Tuning the film height of NbSeS (single layer) by biaxial strain in its plane

Calculations with LDA in VASP were used to determine the biaxial strain in its plane for which NbSeS (single layer) reaches a film height of 3.26 Å, within 0.01 Å. Calculations are available only at -3, -1.5, 0, +1.5 and +3 %, so the answer is limited to these settings.

The search began at 0 %, where the value is 3.22 Å. As the result is too low and the direction is not yet known, a second run at +1.5 % followed, giving 3.19 Å. A linear estimate from the last two runs points to about -2.0 %. We used -1.5 %, as near to this as possible, and found 3.26 Å. The result falls within the tolerance, so no further runs are needed. In total the search took three runs.